Matching a target electron affinity within single layers that contain sulfur

Task: among 11 single layers that contain sulfur, find one with an electron affinity of 4.42 eV, within 0.06 eV. I compute one candidate at a time, using HSE06@PBE in GPAW 26.7.0. Before computing the values, I relaxed the structures with r2SCAN. I start from the band gaps calculated earlier for each candidate.

| candidate | band gap (eV) |
|---|---|
| Hf2SeS3 | 1.855 |
| Al3Se2S | 2.722 |
| Zr3Se2S4 | 1.968 |
| WMoSe2S2 | 2.112 |
| NbS2Br2 | 2.560 |
| ZrPt2Se2S4 | 1.911 |
| ZrHf2Se4S2 | 1.673 |
| BiSbS3 | 1.424 |
| Zr2PtSe2S4 | 1.966 |
| NbS2Cl2 | 2.637 |
| HfSn3S8 | 1.707 |

Among single layers that contain sulfur, a larger band gap has mostly gone with a smaller electron affinity in earlier results. This guides my choice.

1. ZrHf2Se4S2 comes first. It gives 4.60 eV.
2. Too high. Moving to a larger band gap, the next choice is HfSn3S8 (1.707 eV), which yields 5.53 eV.
3. The result for HfSn3S8 moved away from the target, against the rule of thumb. So the band gap is not all that counts. I continue. Since the result is above the target, I picked NbS2Br2, with a larger band gap of 2.560 eV. Its result is 3.42 eV.
4. The last two results, joined by a straight line, point to a band gap of about 2.156 eV. I pick WMoSe2S2, at 2.112 eV, and get 3.54 eV.
5. That is below the target. Next is ZrPt2Se2S4, with a smaller band gap of 1.911 eV. Result: 4.45 eV.

Done: ZrPt2Se2S4, with 4.45 eV.